The goal is the share of P replaced by As at which AlB2SbP2 (P3m1) has a Young's modulus of 199 GPa, to within 1 GPa. Each run uses HSE06 in the unnamed plane-wave code. The available settings are 0, 25, 50, 75 and 100 %. No others can be computed.

The first run, at 100 %, gives 178 GPa. The result is too low, and the first run sat at the edge of the range. So only one direction is left. Running 50 % gives 188 GPa. That is closer, yet still short of the target. So we continue to 0 % and get 199 GPa. This meets the target, 199 GPa, within the tolerance. The search took three runs.

All runs described above appear below, in order.

| share replaced (%) | Young's modulus (GPa) |
|---|---|
| 100 | 178 |
| 50 | 188 |
| 0 | 199 |